**Finding a target net spin moment per atom among crystals of space group C2/m**

My aim was to find a crystal among 12 crystals of space group C2/m with a net spin moment per atom of 1.161 μB, allowing a deviation of 0.070 μB. Each candidate was calculated separately with r2SCAN in VASP 6.6.1. Before these calculations, I had relaxed the crystal structures with PBE. The following table shows the density of states near the Fermi level of the candidates, as known from earlier calculations.

```json
[
  {"candidate": "Fe2Co2Ni", "DOS within 0.2 eV of the Fermi level (states/eV per atom)": 0.7},
  {"candidate": "MnCoNi6", "DOS within 0.2 eV of the Fermi level (states/eV per atom)": 0.9},
  {"candidate": "Co2Cu4Ag", "DOS within 0.2 eV of the Fermi level (states/eV per atom)": 0.5},
  {"candidate": "FeNi3", "DOS within 0.2 eV of the Fermi level (states/eV per atom)": 1.0},
  {"candidate": "Co3Ru", "DOS within 0.2 eV of the Fermi level (states/eV per atom)": 0.7},
  {"candidate": "LuAg2RuO4", "DOS within 0.2 eV of the Fermi level (states/eV per atom)": 0.2},
  {"candidate": "Al3Co2Cu", "DOS within 0.2 eV of the Fermi level (states/eV per atom)": 0.6},
  {"candidate": "CoPd", "DOS within 0.2 eV of the Fermi level (states/eV per atom)": 0.9},
  {"candidate": "ZrHf2CrC4", "DOS within 0.2 eV of the Fermi level (states/eV per atom)": 0.3},
  {"candidate": "FeRuBi2O6", "DOS within 0.2 eV of the Fermi level (states/eV per atom)": 0.4},
  {"candidate": "Fe3CoNi2", "DOS within 0.2 eV of the Fermi level (states/eV per atom)": 0.8},
  {"candidate": "Mg2FeB6", "DOS within 0.2 eV of the Fermi level (states/eV per atom)": 0.3}
]
```

Since earlier results for crystals of space group C2/m show that a higher density of states near the Fermi level mostly means a larger net spin moment per atom, I used the density of states near the Fermi level to decide where to look next. For Mg2FeB6, the first candidate, I got a net spin moment per atom of 0.302 μB. To bring the result up, I went to Al3Co2Cu, which has a higher density of states near the Fermi level (0.6 states/eV per atom). Its result was 0.362 μB. This was too low, so I chose a crystal with a higher density of states near the Fermi level next: MnCoNi6, whose density of states near the Fermi level is 0.9 states/eV per atom. It gave 1.218 μB. I took this crystal as the answer, having made three runs.